Minimum direct gap among crystals of space group F-43m that contain oxygen

The question considered here is which of 8 crystals of space group F-43m that contain oxygen has a minimum direct gap of 1.9 eV, within 0.1 eV. The minimum direct gap is calculated for one candidate at a time with WC in GPAW 26.7.0.

Previous calculations have established the formation energy of all candidates. The values are collected in the table that follows.

| candidate | formation energy (eV/atom) |
|---|---|
| SiSn6O8 | −1.601 |
| SiPb6O8 | −1.450 |
| ZrSiO4 | −3.015 |
| ZnAl4CdO8 | −2.576 |
| SiGe6O8 | −1.497 |
| ZnGa4CdO8 | −1.772 |
| TiSiO4 | −2.881 |
| Sc4ZnCdO8 | −2.941 |

For crystals of space group F-43m that contain oxygen, previous results indicate that the minimum direct gap is mostly smaller where the formation energy is higher. The choice of the next candidate is based on this trend. The first calculation concerns ZnAl4CdO8, and the result is 3.2 eV. Being too high, this result points to a crystal with a higher formation energy. The choice falls on SiSn6O8 (−1.601 eV/atom), which yields 1.6 eV. Drawing a straight line through the last two points, one expects the target at a formation energy of roughly −1.784 eV/atom. ZnGa4CdO8, with −1.772 eV/atom, lies nearest to this and yields 1.9 eV. This value agrees with the target of 1.9 eV within the tolerance, so this crystal is the one sought.